We want the strain along [100] under uniaxial stress at which the volume per atom of Mg2Pb3Se5 (I4/mmm) comes to 26.992 Å³, give or take 0.020 Å³. Calculations with PBE in VASP should tell us. For this study, runs are limited to -1.6, -0.8, 0, +0.8 and +1.6 %, with nothing in between.

We start at 0 % and get 26.905 Å³. So far the result is too low. We know that stretching a crystal usually gives it more volume, so that points to +1.6 % as the next setting. It gives 27.090 Å³. A straight line through the last two runs reaches the target at about +0.75 %. The nearest available setting is +0.8 %, which gives 26.998 Å³. Close enough to the target of 26.992 Å³, so we are done after three runs.

To keep things easy to follow, all runs so far are collected below in the order they were done.

| strain (%) | volume per atom (Å³) |
|---|---|
| 0 | 26.905 |
| 1.6 | 27.090 |
| 0.8 | 26.998 |